Which biaxial strain in the (100) plane gives Al2CoNi (P4/mmm) the right minimum optical phonon frequency

At which biaxial strain in the (100) plane does Al2CoNi (P4/mmm) reach a minimum optical phonon frequency of 166 cm⁻¹, within 1 cm⁻¹? We answer that by running EAM calculations in LAMMPS 22 Jul 2025. We can only run it at -1.2, 0, +1.2 and +2.4 %, so those are the settings to pick from.

Our first run is at −1.2 %, and it comes out at 173 cm⁻¹. Too high on the first try, and that was at the end of the range, so there is nothing further in that direction. We go to 0 %, which comes out at 171 cm⁻¹. If you draw a straight line through the last two points, it reaches the target near +3.0 %. So we go to +2.4 %, the closest available, and get 158 cm⁻¹. A linear estimate based on the last two runs says about +0.9 %. The nearest setting we have is +1.2 %, giving 166 cm⁻¹. So we're within the tolerance, and that ends the search.